Volume per atom of HfTa2V2C5 (Immm) as a function of biaxial strain in the (010) plane

At which biaxial strain in the (010) plane does HfTa2V2C5 (Immm) reach a volume per atom of 10.15 Å³, to within 0.03 Å³? This is settled by PBEsol calculations run in GPAW. Of all possible settings, only -1.6, -0.8, 0, +0.8 and +1.6 % can be used in a run.

A first run is made at 0 % and gives 10.42 Å³.

Current result is too high, and stretching a crystal usually gives it more volume. That points to -1.6 %, which comes out at 10.14 Å³. That is within tolerance, so the search stops here.